There are 12 crystals of three elements. We need one with a band gap of 2.22 eV within 0.07 eV. Each candidate is run separately with PBEsol in ABINIT. Formation energy for each candidate, known from earlier calculations:

```
candidate,structure,formation energy (eV/atom)
CaMg4Sc,P-6m2,-0.022
YNbO4,P2_1/c,-3.152
TaNb3N4,P-6m2,-1.344
Zn5Te4Se,I-4,-0.441
MgGeP2,I-42d,-0.295
Ga5As3P2,R3m,-0.344
Au2PdSn,P-6m2,-0.005
K2ZnO2,Immm,-1.186
Cd2MoC2,Imm2,1.001
Sc5InN6,P-6m2,-1.622
Be4TeSe3,P-43m,-0.660
TaWMo2,Cmm2,-0.068
```

For crystals of three elements, earlier results show a trend: those with a higher formation energy mostly have a smaller band gap. The search uses this.

First candidate: Sc5InN6. Its band gap is 1.05 eV.

Too low. Next is a crystal with a lower formation energy: YNbO4, at -3.152 eV/atom. It gives 2.20 eV.

This is the crystal in question, and the search is done.